**Crystals that contain sulfur with a prescribed density**

Search among 11 crystals that contain sulfur for a density of 3.19 g/cm³, within 0.20 g/cm³. Each candidate is calculated separately with revPBE, using GPAW 26.7.0.

The candidates, with their known mean atomic mass:

```
candidate	mean atomic mass (u)
CaBe2CS (P3m1)	20.43
MgPbSeS (R3m)	85.63
ZrS (NiAs type)	61.64
CdS (zinc blende)	72.23
Al2CdS4 (spinel)	42.09
Hf3P2S3 (P-62m)	86.70
In2HgS4 (spinel)	79.78
ZnCdSeS (Pmm2)	72.21
Ge2Se3S (C2)	69.04
Hf3AsPS3 (P-6)	92.19
ZnIn4HgS8 (F-43m)	70.12
```

Within crystals that contain sulfur, earlier results show that candidates with a higher mean atomic mass mostly have a higher density. The next candidate is chosen accordingly.

The first candidate is Hf3P2S3. Its density comes out at 7.24 g/cm³. The value is above the target. The next candidate, CaBe2CS, has a lower mean atomic mass of 20.43 u and yields 2.55 g/cm³. Too low. Next is a crystal with a higher mean atomic mass, namely Al2CdS4 (42.09 u), which gives 3.44 g/cm³. After three runs, the search stops here. The rule and the results so far place the mean atomic mass of the wanted crystal between 20.43 u and 42.09 u. No untried candidate has a mean atomic mass in that range. The closest value came from Al2CdS4, with 3.44 g/cm³.